The question here concerns Ge2SnTe3 (P4/mmm): for what pressure is its mean nearest-neighbour distance equal to 2.9149 Å, within 0.0060 Å? I address it with PBEsol, as implemented in VASP. Calculations are available only at the following settings: 0, 2, 4, 6 and 8 GPa.

The run at 0 GPa, with which I began, gives 2.9778 Å. It is known that pressure usually brings the atoms closer together. With the current value too high, this points me towards 2 GPa, where the result is 2.9459 Å.

From the last two runs, a linear estimate puts the target at roughly 3.9 GPa. At 4 GPa, the nearest available setting, the result is 2.9175 Å. With this result inside the tolerance, no further runs are needed. The search took three runs.